# Finding the biaxial strain in the (0001) plane that gives ZrHfN2 (P-6m2) a chosen volume per atom

This section finds the biaxial strain in the (0001) plane at which ZrHfN2 (P-6m2) has a volume per atom of 11.08 Å³, within 0.02 Å³. The runs use PET-OMAD-S in UPET 0.3.1. Values can be obtained at -3, -2, -1 and 0 %, but not in between.

The search starts at 0 %. This gives 11.53 Å³.

So far the value is too high. It is known that stretching a crystal usually gives it more volume. The search therefore moves to -2 %, which gives 11.22 Å³.

By a linear estimate from the last two runs, the target lies at about -2.9 %. The next run is at -3 %, the closest setting. It gives 11.07 Å³.

This lies close enough to the target of 11.08 Å³. The search stops after three runs.